For Sc2GeTe2Se2 (R3m), the biaxial strain in the (0001) plane is varied until the volume per atom reaches 27.563 Å³, within 0.050 Å³. Each value comes from rVV10 in the unnamed code. Only the settings 0, +1, +2 and +3 % are available for runs.

The first run, at 0 %, gives 27.203 Å³. So far the result is too low. It is known that stretching a crystal usually gives it more volume, so +2 % is the next setting to try. It gives 27.891 Å³. From a linear estimate the target lies at about +1.0 %. Running at the nearest setting, +1 %, yields 27.551 Å³. This meets the target of 27.563 Å³ within tolerance, and the search ends after three runs in total.